There are 11 crystals that contain magnesium to choose from. We want one whose volume per atom is 17.1 Å³, within 0.8 Å³, and we calculate one candidate at a time with PBE in VASP.

The mean atomic mass is already known for every candidate. It is listed below.

```
candidate            mean atomic mass (u)
MgZnCd2S2O2 (Amm2)                   51.3
MgZrO3 (I4/mcm)                      32.7
Li2MgPbP2O8 (P-3)                    31.1
Mg5CuO6 (P2/m)                       23.4
MgHg4Te4Se (I-4)                    141.6
MgZn4O5 (R3m)                        36.6
MgHgTeSe (R3m)                      107.9
MgHg3Ge2Se8 (C2)                    100.2
Mg3Al9FeSi5 (P-62m)                  28.4
MgV6As3P (P-6m2)                     53.2
MgV3Sn (R-3m)                        59.2
```

In earlier results for crystals that contain magnesium, crystals with a higher mean atomic mass mostly show a larger volume per atom. The choice of candidate follows this trend. First in line is MgV6As3P. The calculated volume per atom is 14.8 Å³. Too low. To bring the value up, we move to a higher mean atomic mass. The next candidate is MgV3Sn with 59.2 u, and it gives 17.6 Å³. We are now within the tolerance, so this is the crystal the search was meant to find.